Screening of crystals that contain gallium by maximum zone-centre phonon frequency without LO shift

The question addressed was which of 17 crystals that contain gallium would have a maximum zone-centre phonon frequency without LO shift of 455 cm⁻¹ with a tolerance of 30 cm⁻¹. Calculations with r2SCAN in the unnamed plane-wave code were performed on one candidate at a time.

The candidates are listed below together with their mean atomic mass, which was known in advance.

```
candidate,mean atomic mass (u)
Ga4In3P7 (R3m),60
Zn2GaCuTe4 (I-42m),97
Ga2In2AsP3 (Pmm2),67
AlGaIn2S4 (I-42m),57
YV2GaO8 (I-4),32
GaAs (Pa-3),72
Mg2GaAgS4 (I-42m),44
Ta3GaRu2 (P4/mmm),136
Sr2CaGa3Si3H3 (R3),43
Sc3GaInN5 (R3m),39
Al3GaInP5 (R3m),42
Zn2GaPN4 (I-4),36
GaInAs2 (P-4m2),84
Ga6AsP5 (P3m1),54
GaAlAs2 (I-42d),62
GaB2P3 (P3m1),31
AlGa3Sb4 (P3m1),90
```

The choice of candidates was guided by earlier results for crystals that contain gallium, in which the maximum zone-centre phonon frequency without LO shift was mostly lower where the mean atomic mass was higher.

The first calculation, for GaAs, yielded 253 cm⁻¹. Being too low, the result led to the choice of Ga6AsP5, a crystal with a lower mean atomic mass of 54 u, which yielded 388 cm⁻¹. By a linear estimate from the two latest results, the target corresponds to a mean atomic mass of about 45 u. The closest remaining candidate, Mg2GaAgS4 at 44 u, yielded 356 cm⁻¹. The value for Mg2GaAgS4 departed from the target rather than approaching it, indicating that factors other than the mean atomic mass were involved. To raise the result, a candidate with a lower mean atomic mass was selected, namely YV2GaO8 (32 u). It gave 857 cm⁻¹. A straight line through the last two results put the target at a mean atomic mass of about 42 u. Of the candidates left, Al3GaInP5 came nearest, at 42 u, and it gave 470 cm⁻¹. This result identified the crystal that had been sought, after five runs.